We want to find the pressure at which SiGeO4 (Ima2) has a band gap of 3.92 eV, give or take 0.01 eV. To do so, we run calculations with PBE in SIESTA 5.4.2. The calculations can only be carried out at a fixed set of settings, namely 0, 1.5, 3 and 6 GPa.

We begin at 0 GPa, which gives 3.76 eV. The first run already used a setting at one end of the available range, and its result came out too low. That leaves only settings on one side to try, so the next run uses 1.5 GPa. It gives 3.83 eV. The last two points, joined by a straight line, suggest about 3.4 GPa. So the next run is at 3 GPa, the nearest setting, with a result of 3.92 eV. The value now falls within the accepted range around the target, so the search is complete after three runs.